For LaClO (P4/nmm), the aim is a density of 6.357 g/cm³, within 0.070 g/cm³, by adjusting the share of La replaced by Lu. Each run is calculated with SevenNet-l3i5 in SevenNet 0.13.0. Calculations are available only at 0, 25, 50 and 100 %.

Starting at 50 %, the result is 6.243 g/cm³. The value falls short of the target, and the way to go is not yet known. A run at 100 % gives 6.569 g/cm³. Neither 50 % nor 100 %, adjacent among the available settings, gives a result within the tolerance, although the target of 6.357 g/cm³ lies between them. The better of the two is 50 %, with 6.243 g/cm³. A straight line through both results meets the target at roughly 67 %.